Finding the pressure that gives Hg2GeSnO5 (P3m1) a target volume per atom

The volume per atom of Hg2GeSnO5 (P3m1) depends on the pressure, and the task is to find the setting at which it equals 13.94 Å³ within 0.06 Å³. All calculations use PBE+D3(BJ) in VASP 6.6.1. It should be kept in mind that the runs are restricted to the settings 0, 1.5, 3 and 4.5 GPa.

The search begins at 0 GPa, where the result is 14.78 Å³. Pressure lowers the volume per atom, as is known from physics. With the current value too high, this fixes the side on which the next setting lies, and 1.5 GPa was therefore run. Its result was 14.29 Å³.

A linear estimate from the last two points puts the target at roughly 2.6 GPa. The next run is therefore made at 3 GPa, the nearest available setting, and gives 13.92 Å³. This is within the tolerance, and the search ends here after three runs.